Screening films that contain tin for a target work function

The question is which of 11 films that contain tin has a work function of 4.710 eV, within 0.040 eV. I calculate the work function with PBEsol in GPAW 26.7.0, one candidate at a time.

The candidates and their mean nearest-neighbour distances, taken from earlier calculations, are listed below.

```json
[
  {"candidate": "MoSn2(0001)", "crystal structure": "P6_222", "film": "7.4 Å", "mean nearest-neighbour distance (Å)": 2.7939},
  {"candidate": "Ge3Sn3Te2O10(100)", "crystal structure": "–", "film": "10 Å, Te at the surface", "mean nearest-neighbour distance (Å)": 2.0473},
  {"candidate": "CuAu3Sn4(100)", "crystal structure": "C2/m", "film": "16.1 Å", "mean nearest-neighbour distance (Å)": 2.6725},
  {"candidate": "InCu2Au2Sn(100)", "crystal structure": "I4mm", "film": "4.0 Å", "mean nearest-neighbour distance (Å)": 2.5973},
  {"candidate": "Ba3Sn7Pb8(11-20)", "crystal structure": "–", "film": "8 Å, Pb at the surface", "mean nearest-neighbour distance (Å)": 3.1904},
  {"candidate": "Ge3Sn4(001)", "crystal structure": "C2/m", "film": "12.3 Å", "mean nearest-neighbour distance (Å)": 2.8099},
  {"candidate": "In3Sn2(001)", "crystal structure": "–", "film": "11 Å, Sn at the surface", "mean nearest-neighbour distance (Å)": 3.2466},
  {"candidate": "BaGa4Sn(11-20)", "crystal structure": "P3m1", "film": "4.8 Å", "mean nearest-neighbour distance (Å)": 2.7734},
  {"candidate": "SnS(110)", "crystal structure": "rock salt", "film": "6.1 Å", "mean nearest-neighbour distance (Å)": 2.7753},
  {"candidate": "LuAuSn(110)", "crystal structure": "half-Heusler", "film": "11.6 Å", "mean nearest-neighbour distance (Å)": 2.8146},
  {"candidate": "CoPdSn2(10-10)", "crystal structure": "P-3m1", "film": "10.2 Å", "mean nearest-neighbour distance (Å)": 2.5526}
]
```

Earlier results for films that contain tin show that those with a larger mean nearest-neighbour distance mostly have a smaller work function. This relation guides the choice among the candidates.

Starting with LuAuSn(110), I obtain a work function of 4.147 eV. Since the result is below the target, I picked a crystal with a smaller mean nearest-neighbour distance: Ge3Sn3Te2O10(100), at 2.0473 Å. It gives 4.710 eV. This is the crystal I was looking for, so the search ends here.